Candidate by candidate, PBEsol calculations in SIESTA test 10 crystals that contain indium for a volume per atom within 0.60 Å³ of 24.82 Å³.

The search can draw on the mean atomic mass, known for all candidates and listed below.

| candidate | structure | mean atomic mass (u) |
|---|---|---|
| Li3Mg2In2Ni | P-4m2 | 44.72 |
| Ga2InSbAs2 | P3m1 | 87.64 |
| In3SbP2 | I-4m2 | 88.03 |
| InCo4Ge3 | R3 | 71.06 |
| GaInSbAs | Pmm2 | 95.31 |
| SrInBi | P6_3/mmc | 137.14 |
| Sc5InN6 | P4/mmm | 35.30 |
| In3AsP2 | Pmm2 | 80.22 |
| LiIn2Pd | Heusler | 85.75 |
| Na2InAgF6 | Fm-3m | 38.27 |

For crystals that contain indium, earlier results link the two properties: where the mean atomic mass is higher, the volume per atom is mostly larger too. That pattern steers the search.

For LiIn2Pd, the first candidate, the calculation returns 17.53 Å³.

Since the value lies below the target, we choose GaInSbAs for its higher mean atomic mass, 95.31 u. Its result is 28.91 Å³.

On a straight line, the target sits at a mean atomic mass around 91.87 u. We pick In3SbP2, whose mean atomic mass of 88.03 u comes closest, and obtain 28.74 Å³.

That is too high, so we pick a crystal with a lower mean atomic mass: Ga2InSbAs2, with 87.64 u. It gives 27.06 Å³.

After four runs, the search ends without a match. The results so far and the rule that guides the search put the mean atomic mass of the wanted crystal between 85.75 u and 87.64 u, yet none of the untried candidates falls in that range. The closest result belongs to Ga2InSbAs2, at 27.06 Å³.